The task is to find the biaxial strain in the (100) plane at which the minimum direct gap of MgSiAs2 (I-42d) reaches 1.05 eV, to within 0.02 eV. Calculations with PBEsol in GPAW are used to answer it. Runs are limited to -4.5, -3, -1.5 and 0 %, and no intermediate settings are available.

We began at -4.5 %, which gives 0.75 eV. Starting from an extreme setting produced a value that is too low, so every remaining candidate lies on the opposite side. Running -1.5 % next yields 0.97 eV. A straight line through the last two runs reaches the target at about -0.4 %. The nearest available setting is 0 %, which gives 1.06 eV. That is close enough to the target, and the search stops at this point.